### Which of the crystals that contain strontium has the wanted effective hole mass

This entry looks for an effective hole mass of 1.2 mₑ, to within 0.1 mₑ, among 9 crystals that contain strontium, calculating one candidate at a time with LDA in GPAW. No relaxation was part of these runs. The structures had already been relaxed with PBE.

Known minimum direct gaps of the candidates, taken from earlier calculations:

| candidate | structure | minimum direct gap (eV) |
|---|---|---|
| Sr3Se2S | P-6m2 | 2.4 |
| SrYGaO4 | I4mm | 3.9 |
| SrF2 | Pnma | 6.6 |
| SrMgBr4 | R-3m | 2.8 |
| SrHfAl2O6 | P-3m1 | 2.7 |
| SrSnSe2 | R-3m | 1.0 |
| Ba2SrSn3O9 | P-3m1 | 0.6 |
| SrPb2Cl6 | I4/mmm | 1.7 |
| BaSrHf2O6 | Fm-3m | 3.5 |

For crystals that contain strontium, past results show a larger minimum direct gap usually together with a larger effective hole mass. Candidates are picked accordingly. First candidate: SrSnSe2, with an effective hole mass of 0.3 mₑ. The result lies below the target, so the search moves to a larger minimum direct gap. BaSrHf2O6, at 3.5 eV, gives 1.2 mₑ. This is the crystal we were looking for, so the search stops here.